For GaN (wurtzite), runs with PBE in VASP were used to locate the strain along [11-20] under uniaxial stress that gives an electronic permittivity of 5.96 ± 0.01. Calculations are available only at the following settings: -1.2, 0, +1.2 and +2.4 %.

The first run, at 0 %, gives 6.00. Being too high, the result calls for a second run. With no direction known from one run, +2.4 % is chosen, giving 6.10.

A linear estimate from the last two results places the target near −1.0 %. The closest setting, −1.2 %, gives 5.97. As the result falls within the tolerance, the search is complete.